# Finding the biaxial strain in the (100) plane that gives Fe4CoNi3 (P4mm) a wanted density

At what biaxial strain in the (100) plane does Fe4CoNi3 (P4mm) have a density of 8.830 g/cm³, to within 0.020 g/cm³? I find out with calculations in VASP, using PBEsol. For this question I am restricted to runs at 0, +1, +2 and +3 %.

Beginning with +3 %, I get 8.464 g/cm³. With the value too low at this point, I use the fact that stretching a crystal usually lowers its density. Accordingly I run +1 % next, which gives 8.719 g/cm³. The linear estimate through the last two points is +0.1 %. Taking the nearest available setting, 0 %, I obtain 8.840 g/cm³. This is within the tolerance, so I stop here.